Which of 8 crystals of space group P4/nmm has a density of states near the Fermi level of 0.303 states/eV per atom within 0.008 states/eV per atom? To answer this, candidates were calculated one after another using PBE+D3 as implemented in VASP. Structural relaxation had been carried out with PBEsol before the present calculations. For all candidates, the mean atomic mass is available beforehand, as listed below.

```
candidate  mean atomic mass (u)
In2SbF                       93
CaBe2Ge2                     41
In2BiF                      114
InCd                        114
In2PF                        70
CuSnO2                       54
In2AsF                       81
CdSnO2                       66
```

For crystals of space group P4/nmm, earlier calculations indicate that the density of states near the Fermi level is mostly higher where the mean atomic mass is higher. This relation informed the order in which candidates were examined.

The first candidate is In2PF, for which the density of states near the Fermi level comes out at 0.193 states/eV per atom. Since the result is too low, a candidate with a higher mean atomic mass was selected, namely In2SbF (93 u), which gives 0.393 states/eV per atom. A linear estimate from the two most recent results places the target near a mean atomic mass of 83 u. The nearest remaining candidate is In2AsF, with 81 u, which yields 0.298 states/eV per atom. Its value matches the target of 0.303 states/eV per atom within the tolerance, so this is the crystal being looked for.